We look for the strain along [001] under uniaxial stress at which AlRu (CsCl type) has a uniaxial stress of 2.0 GPa, within 0.4 GPa. The runs use PBE in CP2K. Admissible settings: -1.6, -0.8, +0.8 and +1.6 %. No intermediate values can be computed.

A first calculation at +1.6 % returns 3.5 GPa.

The value so far is too high. Since more stretching needs more tensile stress, the next run uses +0.8 %. It gives 1.8 GPa.

This meets the target 2.0 GPa within the tolerance. The search ends, having taken two runs.

The interpolated setting for exactly 2.0 GPa is about +0.894 %.